This section asks which of 10 films with (11-20) faces that contain arsenic reaches an ionisation energy of 5.456 eV, to within 0.030 eV. Candidates are calculated one by one with PBEsol in CP2K 2026.2. The crystal structures had been relaxed with r2SCAN before these calculations. The band gap of each candidate is known from earlier calculations. The following table lists these values.

| candidate | crystal structure | film | band gap (eV) |
|---|---|---|---|
| BaAgAs(11-20) | P6_3/mmc | 9.1 Å | 0.4 |
| GaInAs2(11-20) | P3m1 | 4.1 Å | 1.7 |
| Al2GaAs2P(11-20) | P3m1 | 4.0 Å | 1.9 |
| AlAs(11-20) | wurtzite | 10.0 Å | 1.6 |
| Al2SbAs(11-20) | P3m1 | 12.5 Å | 1.0 |
| Ga2SbAs(11-20) | P3m1 | 8.3 Å | 1.0 |
| Ga2BAs3(11-20) | P3m1 | 3.9 Å | 1.6 |
| Al5As3P2(11-20) | R3m | 7.9 Å | 1.2 |
| Al2In3As3P2(11-20) | R3m | 6.2 Å | 0.6 |
| Ga2BSbAs2(11-20) | P3m1 | 9.7 Å | 0.6 |

Among films with (11-20) faces that contain arsenic, a larger band gap mostly goes with a higher ionisation energy, as earlier results show. The search uses this to choose the next candidate.

The search starts with AlAs(11-20), which gives 5.329 eV.

Since the result is too low, GaInAs2(11-20) is chosen next for its larger band gap of 1.7 eV. It yields 5.472 eV.

The target was 5.456 eV, and this result lies within the tolerance. This crystal is therefore the one that was sought.